This part of the data set asks at which biaxial strain in the (0001) plane the in-plane stress of Li3In2 (R-3m) reaches 1.03 GPa, within 0.10 GPa. The answer comes from calculations with r2SCAN in VASP 6.6.1. Within this data set, results can only be looked up at -1, -0.5, +0.5 and +1 %.

The first run, at +0.5 %, gives 0.54 GPa.

The value so far is too low. Since more stretching needs more tensile stress, the next run uses +1 %, which gives 1.05 GPa. The result is within the tolerance, so the search stops here.